This exercise finds the biaxial strain in the (0001) plane giving Mg (hcp) an in-plane stress of -0.782 GPa, within 0.200 GPa. All runs are PET-OMAD-S calculations in UPET. The calculations can be set up for the following settings and no others: -2, -1, +1 and +2 %.

The search begins at +1 %, with a result of 0.729 GPa. It is known that more stretching needs more tensile stress. The value so far is too high, so the next run uses -2 %, with a result of -1.785 GPa. The last two runs define a line that meets the target near -0.8 %. Running at -1 %, the nearest setting, gives -0.814 GPa. The deviation from the target of -0.782 GPa is within the tolerance, so no further runs are needed.